The pressure at which the isotopically pure lattice thermal conductivity at 300 K of ScBO3 (R-3c) comes to 17.51 W/(m K), within 0.07 W/(m K), is sought. Calculations were performed with PET-MAD-S 1.6 in UPET. No settings other than 0, 1.5, 3 and 4.5 GPa were considered in the calculations.

The first run, at 0 GPa, gives 16.13 W/(m K). The extreme setting used first gave too low a value. Consequently, only the settings on one side were left to be tried, and the run with 1.5 GPa followed, yielding 16.78 W/(m K). The target is estimated at about 3.2 GPa by a straight line through the two latest runs. The nearest setting that can be used is 3 GPa, and it gives 17.24 W/(m K). By a linear estimate from the last two runs, the target lies at about 3.9 GPa. The run is made at the nearest available setting, 4.5 GPa, and gives 17.54 W/(m K). The deviation from the target is within the tolerance. The search was therefore closed.

A complete record of the runs, arranged in the order in which they were made, is given in the table below.

| pressure (GPa) | lattice thermal conductivity at 300 K, single isotopes (W/(m K)) |
|---|---|
| 0 | 16.13 |
| 1.5 | 16.78 |
| 3 | 17.24 |
| 4.5 | 17.54 |